For Zn2CdS3 (P3m1), the strain along [1-100] under uniaxial stress is varied until the volume per atom is within 0.02 Å³ of 21.24 Å³. The runs use Stillinger-Weber in LAMMPS. The available settings are limited to -3.6, -2.4, -1.2 and 0 %.

Starting at 0 %, the result is 21.35 Å³.

The value so far is too high. Since stretching a crystal usually gives it more volume, the next setting is -2.4 %, which gives 21.13 Å³.

The last two runs define a straight line that meets the target at about -1.2 %. Running at the nearest available setting, -1.2 %, gives 21.25 Å³.

This is within the tolerance, and the search ends here.

For reference, all runs are tabulated below in the order of execution.

```
strain (%)	volume per atom (Å³)
0	21.35
-2.4	21.13
-1.2	21.25
```